A maximum gap near the Fermi level of 4.2 eV, to within 0.1 eV, is the aim of a search among 11 point defects in crystals that contain hafnium. Candidates are calculated one at a time with PBEsol in Quantum ESPRESSO.

The candidates are listed below together with their change in volume per atom, taken from earlier calculations.

| candidate | crystal structure | defect | change in volume (%) |
|---|---|---|---|
| Hf4S7O | P1 | 7.14% Cl | -0.1 |
| ZrHfO4 | P-4m2 | Y-doped, cell of 24 atoms | 1.9 |
| Sr2HfTiO6 | I4/m | In-doped, cell of 40 atoms | 2.2 |
| Sr2ZrHfO6 | I4/m | La-doped, cell of 30 atoms | 0.1 |
| HfGe3O8 | Cmmm | 6.25% N | 0.8 |
| SrHfO3 | Imma | 8.33% F | 1.0 |
| HfSi2SnO8 | I-4m2 | B-doped, cell of 36 atoms | -1.3 |
| HfSnO4 | Cmmm | Ta-doped, −0.8% biaxial strain in the (010) plane, cell of 24 atoms | -0.2 |
| HfWO5 | Cc | Ta-doped, cell of 28 atoms | 0.2 |
| HfTi3O8 | C222 | F-doped, cell of 36 atoms | 0.6 |
| HfO2 | P4_2/nmc | La-doped, cell of 24 atoms | 7.3 |

Earlier results for point defects in crystals that contain hafnium indicate that a larger change in volume per atom mostly comes with a larger maximum gap near the Fermi level, and the candidates are chosen with this in mind.

The first candidate is Y-doped ZrHfO4, for which a maximum gap near the Fermi level of 4.4 eV is obtained. The value lies above the target. The next candidate, SrHfO3 with 8.33% F, has a smaller change in volume per atom (1.0 %) and yields 4.1 eV. This crystal matches the target of 4.2 eV, and the search is stopped.